The runs below search for the pressure that gives ScB2 (P6/mmm) a basal-plane product of resistivity and mean free path of 9.87 ×10⁻¹⁶ Ω m², allowing 0.01 ×10⁻¹⁶ Ω m² either way. They were done with r2SCAN in the unnamed code. Within this data set, results can only be looked up at 0, 1.5, 3 and 6 GPa.

Starting at 0 GPa, the calculation gives 9.93 ×10⁻¹⁶ Ω m². The search started at one end of the available settings. That first value is too high, so the remaining candidates all lie on one side, and 3 GPa comes next. Its result is 9.81 ×10⁻¹⁶ Ω m².

A straight line through the last two runs reaches the target at about 1.5 GPa. The nearest available setting is 1.5 GPa, which gives 9.87 ×10⁻¹⁶ Ω m². Since this falls within the tolerance, the search is complete.